**Crystals that contain tin with a given minimum direct gap**

The minimum direct gap of 17 crystals that contain tin is calculated one by one with r2SCAN+rVV10 in VASP until one comes to 1.221 eV within 0.060 eV.

Earlier calculations give the formation energy of each candidate, listed below.

\begin{tabular}{lrr}
\hline
candidate & structure & formation energy (eV/atom) \\
\hline
Sn3Bi6Te11Se & Cm & -0.2802 \\
Mg2ZnSn3O6 & Pm & -1.8254 \\
TiSn2Se2S4 & Cm & -0.8079 \\
TaSn2SbO6 & Pmm2 & -1.7980 \\
Si3Ge4Sn & P-43m & 0.0631 \\
Sn4TeSeS2 & Pm & -0.4418 \\
Ge2Sn2Te2SeS & Pm & -0.2232 \\
TiSn2S6 & P-31m & -0.8397 \\
Sn3SO6 & Cmcm & -1.4859 \\
MgSnSe2 & P4/nmm & -0.6802 \\
MgSnS2 & P4/nmm & -0.8591 \\
ZnSn3O4 & P4mm & -1.3759 \\
SnPI & P3m1 & -0.1661 \\
HfSnO3 & cubic perovskite & -2.6997 \\
Mo3SnS8 & P-6m2 & -0.7757 \\
PtSn3Se8 & P-3m1 & -0.4362 \\
PtSnS4 & P-3m1 & -0.5374 \\
\hline
\end{tabular}

Earlier results for crystals that contain tin show that those with a higher formation energy mostly have a smaller minimum direct gap. This trend guides the choice of candidates, and it applies only to crystals that contain tin.

1. A first calculation for TiSn2S6 yields 0.561 eV.
2. The result falls short of the target. Next is Sn3SO6, whose formation energy is lower at -1.4859 eV/atom, and it gives 2.770 eV.
3. A straight line through the last two results puts the target at a formation energy of about -1.0328 eV/atom. MgSnS2 comes nearest among those left (-0.8591 eV/atom) and gives 1.205 eV.

The search stops here, since this crystal meets the target. Total: three runs.